**Target density for Li2GaAu (F-43m): scan of pressure**

At which pressure does the density of Li2GaAu (F-43m) reach 9.176 g/cm³ within 0.080 g/cm³? Determined by calculations with PET-OMAD-S in UPET. Calculations can be run at 0, 5, 10 and 15 GPa and at no other settings.

Run 1 at 0 GPa: 8.066 g/cm³.
5 GPa comes next, because the value is too low and pressure raises the density. It yields 8.599 g/cm³.
The last two runs, joined by a straight line, put the target near 10.4 GPa. At 10 GPa, the closest setting available: 9.037 g/cm³.
Right direction, not far enough. Next 15 GPa: 9.413 g/cm³.
Neither 10 GPa nor 15 GPa, the two settings whose results enclose 9.176 g/cm³, is within tolerance. 10 GPa is closer, giving 9.037 g/cm³. A straight line between them places the target at approximately 11.8 GPa.